## Screening crystals of two elements for a target density

Among 13 crystals of two elements, one was sought whose density came to 10.72 g/cm³, to within 0.40 g/cm³. The candidates were calculated one by one with PBEsol, using VASP 6.6.1.

The table below lists the mean atomic mass of the candidates, which was known before the search began.

| candidate | mean atomic mass (u) |
|---|---|
| HfAl2 (P6/mmm) | 77 |
| ZrTa2 (I4/mmm) | 151 |
| YIr2 (cubic Laves) | 158 |
| Ti3N2 (R-3c) | 34 |
| CuS (NiAs type) | 48 |
| MnHg (P4/mmm) | 128 |
| TiTa (WC type) | 114 |
| CdS (P3m1) | 72 |
| SiSn (Pmm2) | 73 |
| InTe (NiAs type) | 121 |
| SiC4 (R-3m) | 15 |
| InCd2 (I4/mmm) | 113 |
| Si5Sn3 (Pmm2) | 62 |

Among crystals of two elements, a higher mean atomic mass had mostly gone with a higher density in earlier results. The choice of candidates followed this trend. Starting with HfAl2, the calculation gave 7.45 g/cm³. As the value was below the target, TiTa was calculated next, having a higher mean atomic mass, 114 u. It gave 10.94 g/cm³. With this, the crystal in question had been found, and the search concluded.